# Shear modulus of AlGaIn2Sb4 (Pmm2) as a function of share of Sb replaced by As

The task is to locate the share of Sb replaced by As for which the shear modulus of AlGaIn2Sb4 (Pmm2) equals 25.75 GPa, with a tolerance of 0.20 GPa. All runs use LDA in VASP. Because the runs were restricted to 0, 25, 50, 75 and 100 %, intermediate settings are not considered here.

The search begins at 50 %, where the result is 28.06 GPa. The value is too high. Since one run alone does not indicate the direction, a second calculation follows at 25 %, yielding 26.34 GPa.

The last step moved in the right direction but not far enough. A run further on, at 0 %, gives 25.85 GPa. Since the target of 25.75 GPa is met within the tolerance, the search stops here.